The minimum direct gap should be 6.71 eV, within 0.20 eV. Candidates: 8 crystals that contain caesium, calculated in turn with PBE0 in PySCF. The crystal structures had been relaxed with PBEsol before these calculations.

The mean atomic mass is already known for every candidate:

| candidate | mean atomic mass (u) |
|---|---|
| CsBr (CsCl type) | 106 |
| CsSnI2Cl (Pmmm) | 108 |
| CsPbI3 (cubic perovskite) | 144 |
| CsSnI3 (cubic perovskite) | 126 |
| CsGeI3 (cubic perovskite) | 117 |
| CsF (rock salt) | 76 |
| CsCl (rock salt) | 84 |
| Cs3Sb (Fm-3m) | 130 |

Earlier results for crystals that contain caesium show that those with a higher mean atomic mass mostly have a smaller minimum direct gap. This guides the choice of the next candidate.

Starting with CsCl: 7.09 eV. Above target. Next is CsBr, with a higher mean atomic mass of 106 u: 6.59 eV. This crystal is the one that was looked for, and the search ends.